# Which strain along [010] under uniaxial stress gives ZrHfTi2O8 (C222) the band gap we want?

Calculations with mBJ, run in VASP, are used here to find the strain along [010] under uniaxial stress that brings the band gap of ZrHfTi2O8 (C222) to 3.17 eV within 0.01 eV. These values rest on structures that had already been relaxed with a different method, r2SCAN. Not every setting is open to calculation. Runs can be carried out at -3, -1.5, 0, +1.5 and +3 % only.

To begin with, a calculation at +3 % yields 3.25 eV.

With the first run at a limit of the range and its value too high, the remaining candidates all lie on one side. Trying +1.5 % next gives 3.21 eV.

Going by a straight line through the last two runs, the target should be near 0.0 %. The nearest setting, 0 %, produces 3.17 eV.

That is within the tolerance, so the search ends after three runs.

Laid out in order, the runs described above look like this.

| strain (%) | band gap (eV) |
|---|---|
| 3 | 3.25 |
| 1.5 | 3.21 |
| 0 | 3.17 |